W2TeSe3 (single layer): determination of the strain along the line at right angles to a shortest lattice vector under uniaxial stress required for a specified minimum direct gap

This memo sets out a search for the strain along the line at right angles to a shortest lattice vector under uniaxial stress giving W2TeSe3 (single layer) a minimum direct gap of 1.45 eV within 0.01 eV, using r2SCAN calculations in GPAW 26.7.0. Relaxed structures from PBE served as the starting point for these calculations. Runs are limited to 0, +0.75, +1.5 and +2.25 %, and no intermediate settings are available.

The initial run was made at 0 % and gave 1.52 eV.

Because the first setting was at the edge of the range and its value was too high, the remaining settings all lie in one direction. +0.75 % follows and returns 1.49 eV.

On a linear estimate the target lies at roughly +1.75 %, so the next run was at +1.5 %. It gives 1.44 eV.

That is close enough to the target, and the search stops at this point.